At which pressure does the Fermi velocity of Cu (fcc) reach 11.643 ×10⁵ m/s, within 0.010 ×10⁵ m/s? To answer this I ran calculations with r2SCAN+D3(BJ) in GPAW. The calculations can only be carried out at 0, 4, 8 and 16 GPa, so the answer is limited to these settings.

The first run, at 0 GPa, gave 11.577 ×10⁵ m/s. 4 GPa was tried next, because the first run, made at the end of the range of settings, gave a value that was too low and left candidates on one side only. It gave 11.645 ×10⁵ m/s.

With this result the target is met within the tolerance, after two runs. An interpolation between the runs puts the setting for exactly 11.643 ×10⁵ m/s at about 3.88 GPa.